This study addressed the pressure required for a density of 6.18 g/cm³ in InSb (zinc blende), within 0.02 g/cm³. The density was calculated with PET-OMAD-S+D3(BJ) using UPET. Only the settings 0, 1, 2 and 3 GPa were available for the calculations.

The search began at 0 GPa, which gave 5.89 g/cm³. Because pressure raises the density and the last result was too low, the search proceeded to 2 GPa. This run gave 6.12 g/cm³.

Since the last change was in the correct direction but too small, we continued to 3 GPa and obtained 6.22 g/cm³. Although the target of 6.18 g/cm³ lay between the results for the neighbouring settings 2 GPa and 3 GPa, neither was within the tolerance, and the search therefore found no suitable setting. The best result was 6.22 g/cm³, for 3 GPa. Interpolating linearly between the two gave an estimate of about 2.6 GPa.